The question was at which thickness of a film with (110) faces the minimum direct gap of Na4H3F (P4/mmm) would reach 3.160 eV, within 0.020 eV. Calculations with LDA in CP2K were used to answer it. The crystal structures had been relaxed beforehand with PBE. No settings other than 4.8, 7.2, 9.6 and 12 Å could be used for the runs.

The value obtained in the first run, at 7.2 Å, was 3.380 eV. As the result lay above the target and the direction was not yet known, a second run was made at 12 Å. This gave 3.517 eV.

The change had moved the value away from the target. The search therefore turned to the other side, at 4.8 Å, which gave 3.163 eV. The result was therefore close enough to the target of 3.160 eV, and no further runs were made.